The task is to find the biaxial strain in the (001) plane that brings the density of V3Si (Pm-3n) to 5.83 g/cm³, within 0.01 g/cm³. Each run is a PBE calculation in VASP 6.6.1. Runs are available only at -2, -1, 0, +1 and +2 %.

The search starts at 0 %, which gives 5.78 g/cm³. At this point the value is too low. A known fact helps here: stretching a crystal usually lowers its density. It points the search toward -1 %. The value for -1 % is 5.82 g/cm³. This falls within the tolerance. No further runs are needed.